The question addressed is which of 9 crystals of space group P4/mmm reaches a Fermi velocity of 3.4 ×10⁵ m/s, within 0.2 ×10⁵ m/s. The Fermi velocity is obtained candidate by candidate from vdW-DF-cx calculations in SIESTA 5.4.2. Structural relaxation was carried out beforehand with a different method, PBEsol. Known values of the mean atomic mass are listed for each candidate in the table below.

```json
[
  {"candidate": "Co3Ir", "mean atomic mass (u)": 92},
  {"candidate": "Co3Pd", "mean atomic mass (u)": 71},
  {"candidate": "LuPtSn2", "mean atomic mass (u)": 152},
  {"candidate": "GaAuMo2", "mean atomic mass (u)": 115},
  {"candidate": "CoRuSi2", "mean atomic mass (u)": 54},
  {"candidate": "LuGa2Pt", "mean atomic mass (u)": 127},
  {"candidate": "LuCd2Pt", "mean atomic mass (u)": 149},
  {"candidate": "FeCo2Pd", "mean atomic mass (u)": 70},
  {"candidate": "GaAuRe2", "mean atomic mass (u)": 160}
]
```

Earlier results for crystals of space group P4/mmm show that those with a higher mean atomic mass mostly have a higher Fermi velocity. This guides the choice of candidates.

The search begins with GaAuRe2, which gives 4.7 ×10⁵ m/s. The value is above the target. A lower mean atomic mass is therefore sought, and LuGa2Pt (127 u) is calculated next, giving 7.2 ×10⁵ m/s. Against the expected tendency, LuGa2Pt gives a value further from the target. This shows that the mean atomic mass alone does not determine the outcome, and the search proceeds. As the result exceeds the target, the next candidate should have a lower mean atomic mass. FeCo2Pd, at 70 u, is chosen and yields 3.4 ×10⁵ m/s. This crystal therefore meets the target of 3.4 ×10⁵ m/s, and the search concludes after three runs.